Goal: the strain along [110] under uniaxial stress at which the uniaxial stress of BaIn2AgIr (I4mm) reaches 0.387 GPa, within 0.040 GPa. Calculations with r2SCAN in VASP 6.6.1 answer this. Only the settings -1, -0.5, +0.5 and +1 % are available for runs.

The first run, at −0.5 %, gives −0.198 GPa.

So far the result is too low, and more stretching needs more tensile stress. The search therefore moves to +1 %, giving 0.360 GPa.

This is within tolerance of the target, so the search ends.